The question here concerns BeSe (zinc blende): for what biaxial strain in the (001) plane is its minimum direct gap equal to 5.79 eV, within 0.01 eV? I address it with G0W0@PBE, as implemented in ABINIT 10.8.3. I did not relax the structures with the method used for the properties but beforehand, with PBEsol. Calculations are available only at the following settings: -2.25, -1.5, -0.75 and 0 %.

A first calculation at -1.5 % yields 5.83 eV.

The value is above the target, and a single run does not show which way to go. A second calculation at -0.75 % gives 5.79 eV. I thus arrive at -0.75 %, where the value of 5.79 eV satisfies the target of 5.79 eV.